Looking through crystals of four elements for the right band gap

The task is to pick out, from 8 crystals of four elements, one with a band gap of 1.177 eV within 0.100 eV. The candidates are calculated singly with r2SCAN in the unnamed plane-wave code. The table below collects the mean nearest-neighbour distance of each candidate, taken from earlier calculations.

| candidate | structure | mean nearest-neighbour distance (Å) |
|---|---|---|
| HfTaVC3 | Imm2 | 2.187 |
| BaCa3Ti4O12 | Im-3m | 2.102 |
| BaCaTi2O6 | Amm2 | 2.023 |
| RbKBa3Sr3 | Pm | 4.420 |
| NiPdIr2Si4 | Pm | 2.374 |
| Zn2GaCuTe4 | I-42m | 2.603 |
| In3SbAsN | P3m1 | 2.455 |
| Ba2SrZr3O9 | Pmm2 | 2.248 |

In earlier results for crystals of four elements, those with a larger mean nearest-neighbour distance have tended to show a smaller band gap, and we use that to choose the next candidate.

We began with RbKBa3Sr3, whose band gap comes out at 0.000 eV. The value is too low, so we went for Zn2GaCuTe4, which has a smaller mean nearest-neighbour distance of 2.603 Å. It gives 1.131 eV. This is the one we were looking for, found after two runs.